# Identifying which of the films that contain indium meets a set ionisation energy

Calculations with HSE06 in the unnamed code were run on one candidate at a time to find which of 13 films that contain indium had an ionisation energy of 4.871 eV, within 0.080 eV. These calculations started from structures that had already been relaxed with PBEsol.

Values of band gap for each candidate, taken from earlier calculations, were as follows.

| candidate | crystal structure | film | band gap (eV) |
|---|---|---|---|
| ScZnInO4(11-20) | R3m | 8.5 Å | 3.437 |
| Al2Ga3InSb6(10-10) | P31m | 13.1 Å | 1.274 |
| In5Sb2As3(110) | – | 11 Å, Sb at the surface | 0.992 |
| ScInN2(010) | – | 8 Å, Sc at the surface | 0.622 |
| MgGaInO4(11-20) | R3m | 8.4 Å | 3.347 |
| InAs(110) | – | 11 Å, As at the surface | 1.292 |
| In2PN(110) | Pmc2_1 | 16.6 Å | 1.035 |
| AlGaInSb3(100) | Imm2 | 4.4 Å | 1.516 |
| GaIn3AsN3(11-20) | P3m1 | 7.1 Å | 0.206 |
| In6PN5(10-10) | P31m | 5.5 Å | 1.475 |
| YSc2InN4(100) | I-4m2 | 11.6 Å | 1.959 |
| Sc2InN3(10-10) | P-3m1 | 8.4 Å | 0.765 |
| In5As3P2(110) | – | 11 Å, P at the surface | 1.312 |

For films that contain indium, earlier results indicated that ionisation energy mostly rose with band gap, with a larger band gap giving a higher ionisation energy. Candidates were chosen accordingly.

The first calculation, for ScInN2(010), gave 4.544 eV.

The result was below the target, so the next candidate had a larger band gap. This was In5Sb2As3(110) (0.992 eV), which gave 4.823 eV.

Its result lay close enough to the target of 4.871 eV, so this was the crystal that was looked for.